# Searching crystals of space group P4mm for a target density

Target: a density of 7.90 g/cm³ ± 0.10 g/cm³, among 10 crystals of space group P4mm. Each density is calculated individually with PET-OMat-S in UPET. The table below lists the known mean atomic mass for every candidate.

| candidate | mean atomic mass (u) |
|---|---|
| Fe2Co3Cu3 | 59.89 |
| Ta2Ge2BiSb | 139.65 |
| MnFe6NiPt2 | 83.89 |
| CaZrPd6B | 86.74 |
| Co3Cu3Pt2 | 94.70 |
| TaBi2SbO10 | 62.90 |
| Fe6Co6NiPt | 67.32 |
| Cr2WMoN2 | 68.63 |
| Fe3CoNiPd | 65.26 |
| Zn2Fe3Co3C2 | 49.91 |

For crystals of space group P4mm, earlier results link a higher mean atomic mass to a higher density in most cases. This trend guides which candidate is tried next.

First, Fe6Co6NiPt is calculated, giving a density of 9.52 g/cm³. The result is above the target. We move to a lower mean atomic mass and try Zn2Fe3Co3C2 (49.91 u), which gives 7.86 g/cm³. The search therefore ends here, with this crystal as the one sought.